Among 11 crystals that contain tin, the aim is to find one with an elastic constant C12 of 98.59 GPa, within 3.00 GPa. The elastic constant C12 is calculated with MACE-MPA-0 in MACE, one candidate at a time.

Previous calculations have determined the mean nearest-neighbour distance of all candidates. The table gives these results.

```
candidate   structure  mean nearest-neighbour distance (Å)
Ge2Sn5C3          R3m                                2.221
Zn2SiSnO6         R-3                                1.946
CaHgSnSe3         P-6                                2.763
CaSnO3            R-3                                2.128
BaTi2SnO6       Fm-3m                                2.160
MnPtSn       P4_2/mmc                                2.720
Mg2Zn2SnO5        R3m                                2.028
Sr3Ti2SnO9      P-3m1                                2.135
Ag2SnPbO4       P-6m2                                2.218
NiSn2           P-3m1                                2.621
Hf2NiPtSn2        R3m                                2.648
```

Among crystals that contain tin, a larger mean nearest-neighbour distance mostly goes with a smaller value of the elastic constant C12, according to earlier results. The search uses this relation.

1. The calculation begins with MnPtSn and yields 79.74 GPa.
2. This result is too low. A crystal with a smaller mean nearest-neighbour distance is taken next. This is NiSn2, with a mean nearest-neighbour distance of 2.621 Å, and it gives 60.10 GPa.
3. The rule of thumb fails for NiSn2, whose result lies further from the target. Other factors besides the mean nearest-neighbour distance must play a role. The search proceeds. Since the result is too low, a candidate with a smaller mean nearest-neighbour distance is chosen. Ge2Sn5C3 has a mean nearest-neighbour distance of 2.221 Å and gives 61.25 GPa.
4. Too low a value calls for a smaller mean nearest-neighbour distance. The candidate Mg2Zn2SnO5, with 2.028 Å, is calculated next and gives 142.94 GPa.
5. A linear estimate from the last two results places the target near a mean nearest-neighbour distance of 2.133 Å. The closest remaining candidate is Sr3Ti2SnO9, at 2.135 Å. Its result is 98.62 GPa.

With this result the sought crystal is found. The search is complete.